To find which of 10 crystals of space group I4/mmm that contain oxygen reaches a maximum zone-centre phonon frequency without LO shift of 534 cm⁻¹ within 20 cm⁻¹, candidates are calculated in turn with MACE-MPA-0 in MACE 0.3.16. The table below gives the mean nearest-neighbour distance of each candidate, taken from earlier calculations.

| candidate | mean nearest-neighbour distance (Å) |
|---|---|
| Lu2ZnO4 | 1.990 |
| Li2Nb2PbO7 | 2.068 |
| Ca3Ru2O7 | 2.079 |
| TaNbAl2Pb4O12 | 2.115 |
| Y2AgO4 | 2.193 |
| Sr2AlO4 | 2.121 |
| Ba3Tl2O6 | 2.336 |
| Ba3Bi2O6 | 2.350 |
| K2La2Si3O10 | 1.959 |
| Si2Bi2O | 2.147 |

Previous work on crystals of space group I4/mmm that contain oxygen indicates that a larger mean nearest-neighbour distance usually accompanies a lower maximum zone-centre phonon frequency without LO shift. This relation helps decide which candidate to try next. For Si2Bi2O, the first candidate, the result is 974 cm⁻¹. To bring the value down toward the target, we move to a larger mean nearest-neighbour distance with Ba3Bi2O6, whose mean nearest-neighbour distance is 2.350 Å. Its result is 538 cm⁻¹. This is the crystal the search was looking for, so no further candidates need to be checked.